Search over share of Si replaced by Ge for a chosen lattice parameter c of ZrPtSi2 (Pmn2_1)

Search over share of Si replaced by Ge for ZrPtSi2 (Pmn2_1): the lattice parameter c should come to 5.6109 Å within 0.0020 Å. Calculations: PBE, Quantum ESPRESSO 7.5. The available settings are 0, 25, 50, 75 and 100 %, and no runs can be made at other values.

Run 1 at 75 % yields 5.6041 Å. This is too low, but one point gives no direction. Trying 50 %, which gives 5.5626 Å. The step went the wrong way, so the next run is at 100 %. Result: 5.6153 Å. The search ends without a match. 75 % and 100 % are neighbours among the available settings, and their results bracket 5.6109 Å without either falling within the tolerance. Closest is 100 %, with 5.6153 Å. Linear interpolation puts the target at about 90 %.